Calculations at the r2SCAN level with the unnamed plane-wave code were used to find the biaxial strain in the (110) plane for which the strain normal to the plane of Ni3Si (Cu3Au type) equals -0.675 % to within 0.100 %. Runs can be performed only at the settings -2, -1, +1 and +2 %, and no intermediate values are accessible.

At -2 %, a value of 1.652 % was obtained.
The value obtained so far was too high. Since a crystal that is stretched in a plane usually gets thinner across it, the search moved to -1 %, which gave 0.770 %.
A straight line through the last two runs reaches the target at about +0.6 %. The nearest available setting, +1 %, gave -0.681 %.
This meets the target: at +1 %, a value of -0.681 % is obtained, close to -0.675 %, after three runs.